11 boron-doped crystals that contain carbon are candidates. Target maximum gap near the Fermi level: 3.8 eV, within 0.1 eV. Each is calculated in turn with PBEsol in VASP. The distance to the site's neighbours of each candidate is known from earlier calculations.

| candidate | crystal structure | defect | mean distance to neighbours (Å) |
|---|---|---|---|
| Si3GeC4 | P3m1 | B-doped, cell of 32 atoms | 1.96 |
| LiC | Immm | B-doped, cell of 32 atoms | 1.37 |
| SnC | P6_3mc | B-doped, cell of 32 atoms | 2.20 |
| SnC3O8 | C2 | B-doped, cell of 24 atoms | 1.47 |
| GeC3O8 | C2 | B-doped, cell of 24 atoms | 1.47 |
| Na2MgC2O6 | R-3 | B-doped, cell of 44 atoms | 1.36 |
| Sr2SiCN4 | C2/m | B-doped, cell of 32 atoms | 1.34 |
| GeSiC2 | P-4m2 | B-doped, cell of 32 atoms | 1.97 |
| SiC | R3m | B-doped, +2% biaxial strain in the (111) plane, cell of 32 atoms | 1.77 |
| Si4SnC5 | I-4 | B-doped, cell of 40 atoms | 1.97 |
| C | diamond | B-doped, cell of 54 atoms | 1.58 |

Among boron-doped crystals that contain carbon, a larger distance to the site's neighbours has mostly gone with a smaller maximum gap near the Fermi level in earlier results. The choice follows this.

B-doped GeC3O8 first: 4.1 eV. The result is too high, so B-doped SiC follows, its distance to the site's neighbours larger at 1.77 Å. Result 1.0 eV. The value lies below the target, and a candidate with a smaller distance to the site's neighbours is taken: B-doped C (1.58 Å), which gives 3.8 eV. This is the crystal sought, found after three runs.